## Search over pressure for a set mean nearest-neighbour distance of Cr4AlCuS8 (F-43m)

Question: at which pressure does the mean nearest-neighbour distance of Cr4AlCuS8 (F-43m) reach 2.246 Å, within 0.005 Å? Calculations with PBEsol in VASP are used to find out. Runs can be done only at 0, 4, 8 and 12 GPa.

At 0 GPa the result is 2.290 Å. Current value too high. As pressure usually brings the atoms closer together, 4 GPa is the setting to try now. It gives 2.260 Å.

Moving further in the same direction, to 8 GPa, gives 2.235 Å. Between 4 GPa and 8 GPa the result passes 2.246 Å, yet both miss the tolerance. There is no setting in between. Best available: 8 GPa, giving 2.235 Å. By a straight line between the two, the target would be reached at roughly 6.2 GPa.